The aim is to find, among 12 crystals that contain tin, one with a minimum direct gap of 2.11 eV to within 0.06 eV. Each candidate is calculated in turn with AM05 in Elk. The crystal structures had been relaxed with PBEsol before these calculations.

For every candidate, the mean atomic mass is known beforehand and given below.

```
candidate,mean atomic mass (u)
TiSnO3 (cubic perovskite),42.9
SnC (P6_3mc),65.4
KLiSnN2 (P-4m2),38.6
TiPtSn (half-Heusler),120.6
SnO2 (P4_2/nmc),50.2
ScSnSe2I (I-4m2),89.7
ZrSn3S8 (R-3m),58.7
SnO2 (Fd-3m),50.2
TiSnO3 (P4mm),42.9
MgSnN2 (R-3m),42.8
SnO2 (rutile),50.2
Li2SnN2 (P-3m1),32.1
```

Among crystals that contain tin, a higher mean atomic mass has mostly gone with a smaller minimum direct gap in earlier results, and the search uses this as a guide. The calculation for Li2SnN2, the first candidate, yields a minimum direct gap of 2.32 eV. Since the value is above the target, we turn to MgSnN2, with a higher mean atomic mass of 42.8 u. It returns 2.15 eV. This is within the tolerance, so this crystal is the one sought.